### Searching crystals with the wurtzite structure for a target elastic constant C13

The aim was to find, among 9 crystals with the wurtzite structure, a crystal whose elastic constant C13 equals 33 GPa to within 3 GPa. Each candidate was calculated in turn using PET-OMAD-S+D3(BJ) in UPET.

Prior calculations have established the mean nearest-neighbour distance of all the candidates, and we summarise them as follows.

```
candidate  mean nearest-neighbour distance (Å)
InP                                     2.5196
AlP                                     2.3465
InAs                                    2.6082
AlN                                     1.8805
CdSe                                    2.6058
ZnO                                     1.9587
InN                                     2.1446
CdS                                     2.4981
InSb                                    2.7856
```

Among crystals with the wurtzite structure, earlier results show that a larger mean nearest-neighbour distance generally goes with a lower elastic constant C13. This trend guided the choice of candidates. The search started with InN, yielding 96 GPa. To lower the value, a candidate with a larger mean nearest-neighbour distance was selected. InSb, with 2.7856 Å, gave 26 GPa. To raise the value, a candidate with a smaller mean nearest-neighbour distance was selected. InAs, with 2.6082 Å, gave 35 GPa. This crystal thus satisfies the target of 33 GPa and concludes the search.